At which pressure does the change in volume per atom of CdTiO3 (R-3) come to -1.06 %? The tolerance is 0.20 %. To answer this, I ran PBEsol calculations in VASP. The set of possible settings is 2, 4, 6 and 8 GPa, and no others can be run.

I started at 6 GPa. This gives -3.38 %. This value is too low. One run does not show which way to go. So a second run is made at 4 GPa. It gives -2.31 %. Following a straight line through the last two points, the target lies near 1.7 GPa. The next run is therefore at 2 GPa. It gives -1.18 %. This value is close enough to -1.06 %. No further runs are needed.